We want to find the share of O replaced by Cl at which the lattice parameter a of SiGe2SnO8 (C2/m) reaches 8.8077 Å, within 0.0500 Å. We answer this with calculations using PET-OMat-S+D3(BJ) in UPET 0.3.1. Only the following settings are possible for the runs: 0, 4.17, 6.25 and 12.5 %.

At 6.25 %, the first run gives 9.3956 Å. The result is too high. One run is not enough to show the direction. So we also run at 0 %, which gives 8.8288 Å. This is within the tolerance of the target, so the search ends.